I want to find the thickness of a film with (001) faces at which the electron affinity of BaCl2 (Pnma) reaches 1.791 eV, within 0.030 eV, using PBEsol+D3 calculations in PySCF 2.15.1. I used structures relaxed beforehand with r2SCAN. Runs are possible at 4.7, 9.4, 14 and 18.7 Å and at no other setting.

I started at 14 Å and got 1.632 eV. The value is below the target. To find out which way to move, I ran 18.7 Å, which gives 1.593 eV. Further from the target than before. On the other side, 4.7 Å gives 2.272 eV. I picked 9.4 Å, between 4.7 Å and 14 Å, because the target lies between their results. It gives 1.771 eV. Good enough: the result is within tolerance, and I made four runs in total.